## Progress on screening crystals of two elements by volume per atom

Among 12 crystals of two elements, we are looking for a volume per atom of 28.5 Å³, within 1.0 Å³, calculating one candidate after another with r2SCAN in VASP 6.6.1. Below is the mean atomic mass for every candidate, known before the search starts.

```
candidate            mean atomic mass (u)
GaS (P6_3/mmc)                         51
TlCl (CsCl type)                      120
ZrO2 (fluorite)                        41
GdN (I4mm)                             86
PbTe (P6_3/mmc)                       167
TiCo (zinc blende)                     53
SnTe (P6_3/mmc)                       123
AlN (R3m)                              20
RuSb2 (Pnnm)                          115
TaSi2 (cubic Laves)                    79
SnSe2 (I4_1/amd)                       92
B3H5 (Cmc2_1)                           5
```

We lean on earlier results for crystals of two elements, in which a higher mean atomic mass mostly goes together with a larger volume per atom.

First up is GdN, with a volume per atom of 15.4 Å³. To bring the value up to the target, we chose a crystal with a higher mean atomic mass, namely SnTe at 123 u. The result is 40.4 Å³. Drawing a straight line through the two latest results, the target should sit at a mean atomic mass of roughly 105 u. Among those left, RuSb2 is nearest at 115 u. Its result is 21.5 Å³. The result is below the target, so the next pick has a higher mean atomic mass. That is TlCl, with 120 u, and it gives 28.2 Å³. That matches the target of 28.5 Å³, so this crystal is our answer and the search is done.